# Matching a wanted maximum zone-centre phonon frequency without LO shift with one of the crystals of space group R3c

The task: among 10 crystals of space group R3c, find one with a maximum zone-centre phonon frequency without LO shift of 610.29 cm⁻¹, within 9.00 cm⁻¹. Each candidate takes a PBE calculation in the unnamed code, run one after another. From earlier calculations we already know the mean nearest-neighbour distance for each candidate:

<table>
<tr><th>candidate</th><th>mean nearest-neighbour distance (Å)</th></tr>
<tr><td>LiNbO3</td><td>1.92</td></tr>
<tr><td>NaTaS3</td><td>2.41</td></tr>
<tr><td>BiFeO3</td><td>2.02</td></tr>
<tr><td>AlBiO3</td><td>1.98</td></tr>
<tr><td>RuBiO3</td><td>2.13</td></tr>
<tr><td>KTaS3</td><td>2.48</td></tr>
<tr><td>AlInO3</td><td>1.95</td></tr>
<tr><td>ScAlO3</td><td>1.93</td></tr>
<tr><td>LiTaS3</td><td>2.38</td></tr>
<tr><td>GdGaO3</td><td>2.03</td></tr>
</table>

Earlier results for crystals of space group R3c show that those with a larger mean nearest-neighbour distance mostly have a lower maximum zone-centre phonon frequency without LO shift. We use this to guide the choice.

First comes KTaS3: 470.30 cm⁻¹. Too low. We pick a crystal with a smaller mean nearest-neighbour distance, RuBiO3 (2.13 Å), and get 520.05 cm⁻¹. This lies below the target. A crystal with a smaller mean nearest-neighbour distance comes next, namely AlBiO3 (1.98 Å), and the result is 696.31 cm⁻¹. Fitting a straight line to the last two points suggests a mean nearest-neighbour distance of about 2.05 Å. The candidate closest to that is GdGaO3 (2.03 Å): 646.59 cm⁻¹. After four runs, we stop. The results and the search rule point to a mean nearest-neighbour distance between 2.03 Å and 2.13 Å for the wanted crystal. No candidate left untried has a value there. The nearest we found was 646.59 cm⁻¹, for GdGaO3.